### Adjustment of strain along [100] under uniaxial stress to set the minimum direct gap of Ba2TiPbO6 (Pmm2)

Calculations with r2SCAN in VASP 6.6.1 were used to find the strain along [100] under uniaxial stress giving Ba2TiPbO6 (Pmm2) a minimum direct gap of 1.206 eV, within 0.007 eV. No runs were possible between or beyond the listed settings, which were -3.6, -2.4, -1.2 and 0 %.

At 0 %, the first run gave 1.124 eV. With the first run already at the end of the available settings and its result too low, only one side was left to search. The run at -1.2 % followed and gave 1.163 eV. The last two runs, joined by a straight line, met the target near -2.5 %. The next run used -2.4 %, as near as was available, and gave 1.207 eV. This was within the tolerance, and the search ended after three runs.

Each run described above appears below, in the order in which it was made.

| strain (%) | minimum direct gap (eV) |
|---|---|
| 0 | 1.124 |
| -1.2 | 1.163 |
| -2.4 | 1.207 |